## Finding a crystal with a wanted band gap among crystals of space group I4/mcm

The question is which of 11 crystals of space group I4/mcm reaches a band gap of 6.183 eV, with a tolerance of 0.200 eV. LDA calculations in Quantum ESPRESSO test one candidate at a time. Geometries come from a prior relaxation with PBEsol. Already available for each candidate is its mean atomic mass, as follows.

```
candidate  mean atomic mass (u)
SrHfO3                       63
InTlS2                       96
BaZrO3                       55
RbAgF3                       50
Zr2Al                        70
BaSnO3                       61
NaGaTe2                      87
SrTiO3                       37
CsHF2                        43
SrZrO3                       45
W5Ge3                       142
```

The choice rests on earlier results for crystals of space group I4/mcm, in which a higher mean atomic mass mostly comes with a smaller band gap.

BaSnO3 comes first. Its band gap is 0.717 eV.

The value falls short, so the next candidate has a lower mean atomic mass: CsHF2 (43 u), giving 6.317 eV.

This crystal meets the target within the tolerance, which ends the search.